Which of 12 crystals that contain antimony has a Young's modulus of 55.4 GPa, to within 3.0 GPa? We calculate the Young's modulus one candidate at a time with SevenNet-l3i5+D3(BJ) in SevenNet.

The table below lists the mean nearest-neighbour distance of each candidate, taken from earlier calculations.

```
candidate	structure	mean nearest-neighbour distance (Å)
AlIn3Sb2P2	R3m	2.61
KLiNbSbO6	R3	2.06
BiSbTeSe2	R-3m	2.91
Ga2InSb3	P6_3mc	2.68
GaInSb2	P3m1	2.70
Sb2Te2Se	C2/m	2.93
AlSbTeSe2	R3m	2.72
AlIn3Sb4	Cm	2.74
BiSb3Te2Se4	Pm	2.86
Bi3SbBr4O4	I4mm	2.56
YNiSb	half-Heusler	2.72
Na3SbTe4	I-43m	2.94
```

Earlier work on crystals that contain antimony shows that their Young's moduli mostly fall as their mean nearest-neighbour distances grow, so the mean nearest-neighbour distance of a candidate is a fair guide to its Young's modulus.

The search begins with Sb2Te2Se. Its calculated Young's modulus is 39.9 GPa. Too low, so we pick a smaller mean nearest-neighbour distance. For BiSb3Te2Se4, with 2.86 Å, we get 43.6 GPa. A linear estimate from the last two results places the target near a mean nearest-neighbour distance of 2.64 Å. The closest remaining candidate is AlIn3Sb2P2, with 2.61 Å. It gives 50.3 GPa. That falls short. A crystal with a smaller mean nearest-neighbour distance is next, namely Bi3SbBr4O4 at 2.56 Å, giving 55.2 GPa. The search ends here, since this crystal is the one sought.